Which of these 11 crystals of three elements comes to a band gap of 4.44 eV, within 0.20 eV? Each is calculated in turn with WC using GPAW 26.7.0. The table below gives the known mean atomic mass of every candidate.

```
candidate,structure,mean atomic mass (u)
TaNbP2,Imm2,83.95
Ga6AsP5,P3m1,54.01
LaAgO3,cubic perovskite,58.96
BaLiF3,cubic perovskite,40.25
GaHgSe2,R-3m,107.06
KZnBi,P4/nmm,104.49
HfSi5N8,F-43m,30.78
Sr4SeS3,Pm-3m,65.70
Zn3SeS2,I-4m2,56.54
Li2IBr,P4/mmm,55.17
CaMg2Sb2,P-3m1,66.44
```

The choice of candidate follows a pattern seen earlier for crystals of three elements. Where the mean atomic mass is higher, the band gap is mostly smaller.

For KZnBi, calculated first, the result is 0.00 eV. The last value is too low. A lower mean atomic mass points to Li2IBr, at 55.17 u, which gives 4.40 eV. With a value this close to the target of 4.44 eV, this crystal is the answer, found after two runs.